The aim here is to find the biaxial strain in the (001) plane at which Sc2SiGeO7 (Cm) has a band gap of 4.59 eV, to within 0.01 eV. The runs were done with PBEsol in VASP 6.6.1. Bear in mind that we can only look at -3, -1.5, 0, +1.5 and +3 %, since those are the settings for which runs can be done here.

The first run, at 0 %, gives 4.47 eV. This falls short of the target, but a single run cannot tell which way to go. A second run at +3 % gives 4.31 eV. The last step went the wrong way, so the next run is at −1.5 %, on the other side. It gives 4.55 eV. That moved toward the target without reaching it. Going further, to −3 %, gives 4.59 eV. That meets the target within the tolerance, which ends the search after four runs.